Screening crystals that contain germanium by volume per atom

We search 12 crystals that contain germanium for one with a volume per atom of 11.682 Å³ within 0.600 Å³, calculating the volume per atom with PBE+D3(BJ) in Quantum ESPRESSO 7.5 for one candidate at a time.

We list the known mean atomic mass of all candidates below.

```
candidate   structure  mean atomic mass (u)
GeO2           rutile                    35
SiGeO4           Cmmm                    27
ZnGeN2           R-3m                    42
ZnGeN2            R3m                    42
MgGeO2           P4mm                    32
Al2GePbO6       P-3m1                    43
SiGeAs2Cl2         C2                    54
CaGe2Sn2        P-3m1                    85
Hg2GeO4          Fddd                    77
GeSnSe4          P2/m                    85
GeO2           P6_222                    35
SiGeN2            R3m                    32
```

Among crystals that contain germanium, a higher mean atomic mass mostly goes with a larger volume per atom in earlier results. We use this trend to choose the next candidate.

For ZnGeN2 (R-3m), the first candidate, we obtain a volume per atom of 9.550 Å³. The value falls short of the target, and we choose Al2GePbO6, whose mean atomic mass is higher at 43 u. It gives 11.869 Å³. This crystal is the one sought, and the search ends.